This section determines the pressure that brings the minimum direct gap of Ba2HgB2O6 (R-3m) to 1.872 eV within 0.020 eV. The calculations use PBE in VASP. Our calculations admit no settings other than 0, 4, 8 and 12 GPa.

A first calculation at 0 GPa returns 1.454 eV.
An extreme setting starts the search, and its result falls short of the target. This leaves candidates on one side only. Among them, 8 GPa comes next and gives 1.871 eV.
Here the result reaches the target of 1.872 eV within the tolerance, and the search ends.